Among 12 crystals that contain hafnium, one with a formation energy of -0.6931 eV/atom (tolerance 0.1000 eV/atom) is sought. Candidates are calculated one by one using LDA in GPAW 26.7.0. The mean nearest-neighbour distance of each candidate is known from earlier calculations and is listed below.

```
candidate,mean nearest-neighbour distance (Å)
HfTeSe (P3m1),2.699
HfInCu2 (Heusler),2.703
ZrHfO4 (I-4m2),2.040
Zr2HfWSi4 (Pm),2.524
HfNb3C4 (Pm-3m),2.227
CaHfO3 (cubic perovskite),2.186
Hf3GeO8 (P-43m),1.945
HfGeO3 (cubic perovskite),2.183
HfTaGe2 (P4/mmm),2.614
CaHfPt2 (Amm2),2.733
HfCrN2 (P-6m2),2.087
Hf2TiWO8 (Cmmm),1.973
```

In earlier results for crystals that contain hafnium, mean nearest-neighbour distances and formation energies mostly moved in the same direction: a larger mean nearest-neighbour distance, a higher formation energy. This trend guides the selection here. The search begins with HfGeO3, for which the result is -2.3969 eV/atom. The result is too low. HfTaGe2, with a larger mean nearest-neighbour distance (2.614 Å), follows and gives -0.3090 eV/atom. A straight line through the two latest points meets the target near a mean nearest-neighbour distance of 2.535 Å, so Zr2HfWSi4 (2.524 Å) is chosen. Result: -0.7026 eV/atom. That matches the target of -0.6931 eV/atom, so this crystal is the one sought. The search is complete after three runs.